The task is to find, among 10 crystals that contain titanium, a crystal whose formation energy is 0.2089 eV/atom, with a tolerance of 0.0200 eV/atom. Each candidate is calculated in turn using PBE in CP2K 2026.2. Previous calculations provide the volume per atom of each candidate, and the table below gathers them together.

```
candidate    structure  volume per atom (Å³)
TiNbC             P3m1                  13.7
HfTi3Si2Ge2       Fmmm                  16.3
Zr4Ti3VSi8          Pm                  16.3
Ti3NbGe4          Pmmm                  16.6
TiSi2Ge4Sn      P222_1                  24.8
Ti3Al         P6_3/mmc                  16.7
Ti3Ga         P6_3/mmc                  16.4
Ti3CoSi4            Pm                  14.1
TiCuSn          P6_3mc                  17.4
TiO2          I4_1/amd                  11.7
```

The choice is guided by earlier results for crystals that contain titanium, in which those with a larger volume per atom mostly have a higher formation energy as well.

We start with Ti3NbGe4. Its formation energy is -0.4170 eV/atom. Since the value falls short of the target, the next candidate should have a larger volume per atom. This is TiCuSn, at 17.4 Å³, which yields -0.1698 eV/atom. The result is below the target. We therefore move to a larger volume per atom and take TiSi2Ge4Sn (24.8 Å³), which gives 0.2160 eV/atom. The result fits the target, so this is the crystal in question. In all, three runs were made.